This section searches 11 films with (100) faces for an ionisation energy of 4.60 eV within 0.10 eV, calculating one candidate after another with RPBE in VASP 6.6.1. Structures: relaxed with PBEsol prior to these calculations.

The band gap of each candidate is known from earlier calculations and is listed below.

| candidate | crystal structure | film | band gap (eV) |
|---|---|---|---|
| Ga3Sb2As(100) | Imm2 | 8.4 Å | 0.79 |
| TiO2(100) | P4_2/mnm | 4.6 Å | 3.27 |
| HfO2(100) | Pca2_1 | 7.8 Å | 4.17 |
| Al3Ga2Sb5(100) | C2 | 19.4 Å | 0.56 |
| GaInO3(100) | C2/m | 12.7 Å | 1.97 |
| Sr2HfTiO6(100) | I4/m | 11.2 Å | 3.08 |
| SiGeSn(100) | Ima2 | 6.2 Å, H-capped | 1.28 |
| GeO2(100) | P4_2/mnm | 11.1 Å | 2.11 |
| Nb2O5(100) | Pmmn | 9.5 Å | 2.06 |
| Sr2MgB2S6(100) | C2/m | 14.5 Å | 1.61 |
| YScO3(100) | C2/m | 11.6 Å | 3.81 |

Rule from earlier results, limited to films with (100) faces: a larger band gap mostly goes with a higher ionisation energy. This rule guides the choice.

Calculation begins with GaInO3(100), which gives 6.51 eV. The result exceeds the target. The next candidate has a smaller band gap: Ga3Sb2As(100) (0.79 eV), giving 4.57 eV. This crystal is the one sought, and the search ends after two runs.